It is to be determined at which biaxial strain in the (0001) plane a density of 12.24 g/cm³ ± 0.01 g/cm³ is obtained for Ta3CrMo2N6 (P3m1). PBEsol calculations are run in VASP 6.6.1 for this. The runs are restricted to -0.5, 0, +0.5 and +1 %.

A starting run at +0.5 % yields 12.05 g/cm³. Because stretching a crystal usually lowers its density, a value that is too low indicates on which side the next setting should lie. The setting 0 % was taken and yielded 12.14 g/cm³.

A straight line through the last two runs reaches the target at about −0.56 %. The nearest available setting, −0.5 %, gives 12.24 g/cm³. Since the tolerance is satisfied, the search stops at this point, after three runs.